Which of 17 crystals of three elements has a minimum direct gap of 2.244 eV, within 0.100 eV? To find out, we run v2-sregTM calculations in VASP, one candidate per run. Just so it's clear where the structures come from, they had been relaxed with r2SCAN beforehand, not with the method used for these values.

What we have to start with is the mean atomic mass of each one:

| candidate | mean atomic mass (u) |
|---|---|
| HfSnO3 (R3m) | 69 |
| HfGeO3 (R3m) | 60 |
| Nb2MoO8 (Cmm2) | 37 |
| Ca2SiO4 (I4/mmm) | 25 |
| Mg2TeSe (P3m1) | 64 |
| Mg6CdO7 (I4/mmm) | 26 |
| LiInSe2 (R-3m) | 70 |
| Ba3PdO4 (I4/mmm) | 73 |
| Zn2TeSe (P3m1) | 84 |
| Ba3PtO4 (I4/mmm) | 84 |
| AlGa3P4 (P-43m) | 45 |
| SrHfO3 (R-3) | 63 |
| Hf2N2O (I4/mmm) | 80 |
| Mg6ZnO7 (I4/mmm) | 23 |
| V2MoO8 (Cmm2) | 30 |
| TiPdGe (half-Heusler) | 76 |
| ZrPdGe (half-Heusler) | 90 |

So for crystals of three elements, earlier results say the mean atomic mass and the minimum direct gap mostly move in opposite directions. A higher mean atomic mass tends to mean a smaller minimum direct gap, and we pick on that basis.

The first candidate is TiPdGe, and it gives 1.502 eV. Below the target. Next is SrHfO3, whose mean atomic mass is lower at 63 u, giving 4.617 eV. A linear estimate from the last two results suggests a mean atomic mass of roughly 73 u. The nearest remaining candidate is Ba3PdO4, with 73 u, and it gives 2.317 eV. So this is the crystal we were looking for.